**Search over pressure for a specified effective hole mass of AlGa2In3P6 (Pm)**

The aim is to find the pressure that brings the effective hole mass of AlGa2In3P6 (Pm) to 0.285 mₑ, within a tolerance of 0.002 mₑ. The calculations are carried out with GLLB-SC in GPAW. The structures used here are those obtained from a relaxation with r2SCAN. It should be recorded that runs were possible at 0, 1.5, 3 and 6 GPa and at no other settings.

A first calculation was made at 0 GPa. It gave 0.279 mₑ.

Because the first run was made at the extreme setting and its result was too low, the search can proceed in one direction only. The run at 1.5 GPa followed and gave 0.288 mₑ.

No available setting gives a result within the tolerance. The two settings on either side of the target of 0.285 mₑ are 0 GPa and 1.5 GPa, and the closer of them is 1.5 GPa, which gave 0.288 mₑ. Linear interpolation between their results indicates a setting of about 1.0 GPa.